## Pressure as a means to set the minimum direct gap of B2PN (Amm2)

Using the unnamed code with r2SCAN+D3(BJ), we search for the pressure that brings the minimum direct gap of B2PN (Amm2) to 1.244 eV within 0.008 eV. Calculations are available only at 0, 1, 2 and 3 GPa.

Starting at 0 GPa gives 1.395 eV. The first run, at an extreme setting, gave a value too high, so only settings on one side remain. 2 GPa is next and gives 1.295 eV. A linear estimate from the last two runs points to about 3.0 GPa. We run the nearest setting, 3 GPa, and obtain 1.239 eV. This is within tolerance of the target, and no further runs are needed.